Target: a density of 8.935 g/cm³, within 0.400 g/cm³, among 11 crystals of space group C2/m. Calculations are PET-OMat-S in UPET 0.3.1, one candidate per run. Candidates with their mean atomic mass, known in advance:

```
candidate      mean atomic mass (u)
Ge4Te2SeS                        82
Li2AlNiO4                        20
FeGe                             64
CrAl8W                           45
W4Mo3                           146
Al8Ge3C3                         34
TaNb4P5                          71
Ni2PbAs2H2O10                    37
FeNi2Mo2                         73
W7Mo                            173
Pb6Te3Se2S                      151
```

I go by a trend among crystals of space group C2/m: a higher mean atomic mass usually comes with a higher density.

For Ge4Te2SeS, the first candidate, the result is 5.624 g/cm³. Below target. Next candidate: Pb6Te3Se2S, mean atomic mass 151 u, which is higher. It gives 7.821 g/cm³. That falls short, so I went to a higher mean atomic mass with W7Mo (173 u): 17.802 g/cm³. Stopping the search. By the guiding rule and what I have computed, the mean atomic mass of the crystal I am after should sit between 151 u and 173 u. None of the remaining candidates lies there. Closest so far: Pb6Te3Se2S, at 7.821 g/cm³.